This search covers 13 zinc vacancies. The aim is a defect formation energy of 8.3 eV, with a tolerance of 0.2 eV, and the defect formation energy is computed with PBEsol in Quantum ESPRESSO for one candidate at a time.

Earlier calculations already give the outward shift of the neighbours for every candidate. These values are collected here.

| candidate | crystal structure | defect | mean outward shift of neighbours (Å) |
|---|---|---|---|
| MgZn3O4 | Pm-3m | Zn vacancy, cell of 31 atoms | 0.1 |
| Zn3CdO4 | P3m1 | Zn vacancy (site 1 of 3), cell of 31 atoms | 0.2 |
| Li4Zn4As3P | P-43m | Zn vacancy, cell of 23 atoms | 0.0 |
| ZnCdO2 | R3m | Zn vacancy, cell of 27 atoms | 0.4 |
| HfZn2 | cubic Laves | Zn vacancy, cell of 23 atoms | -0.1 |
| MgZn4O5 | Cm | Zn vacancy (site 3 of 4), cell of 29 atoms | 0.2 |
| ScZnInO4 | R3m | Zn vacancy, cell of 27 atoms | 0.2 |
| MnZn | CsCl type | Zn vacancy, cell of 31 atoms | -0.1 |
| Zn2HgTe2Se | I-4m2 | Zn vacancy, cell of 29 atoms | -0.2 |
| CaZnF4 | I4_1/a | Zn vacancy, cell of 23 atoms | 0.5 |
| MgZn4CdO6 | P3m1 | Zn vacancy (site 1 of 4), cell of 35 atoms | 0.4 |
| MgZnCdO3 | P3m1 | Zn vacancy, cell of 23 atoms | 0.1 |
| NbZn3 | Cu3Au type | Zn vacancy, cell of 31 atoms | 0.0 |

Within zinc vacancies, earlier results link a larger outward shift of the neighbours to a higher defect formation energy in most cases. This relation shapes the choice of candidates.

For the first candidate, the Zn vacancy in MgZnCdO3, the result is 5.0 eV.

The result is below the target, which points to a crystal with a larger outward shift of the neighbours. Next is the Zn vacancy in ZnCdO2 (0.4 Å), giving 5.4 eV.

Since the value is too low, we picked the Zn vacancy in CaZnF4, which has a larger outward shift of the neighbours of 0.5 Å. The result is 8.3 eV.

This crystal is the one we were looking for, so the search stops here.